### Finding the share of Sb replaced by As at which AlGa2InSb4 (Pm) reaches a target lattice parameter c

Which share of Sb replaced by As gives AlGa2InSb4 (Pm) a lattice parameter c of 7.0477 Å? We accept results within 0.0300 Å. The calculations use VASP with PBEsol. The choice is limited to 0, 25, 50, 75 and 100 %. A run at a setting in between is not possible.

Our first calculation is at 25 %. It yields 7.4730 Å. We are above the target. To find the direction, we also run at 75 %. This gives 7.1678 Å. The linear estimate from the last two runs is about 95 %. The closest setting we can use is 100 %. There the result is 7.0387 Å. That is within the tolerance, so the search stops here.